EuGa4 (I4/mmm): the biaxial strain in the (001) plane required for a given density

The biaxial strain in the (001) plane at which the density of EuGa4 (I4/mmm) reaches 6.617 g/cm³, within 0.020 g/cm³, was determined by calculations with PET-OMat-S in UPET 0.3.1. Calculations are restricted to the settings 0, +1.5, +3 and +4.5 %, and no others can be run.

A first run was made at +1.5 % and gave 6.711 g/cm³. So far the value is too high. The next setting, +3 %, was picked on the side indicated by the fact that stretching a crystal usually lowers its density, and it gave 6.609 g/cm³. This agrees with the target of 6.617 g/cm³ within the tolerance. In total, two runs were made.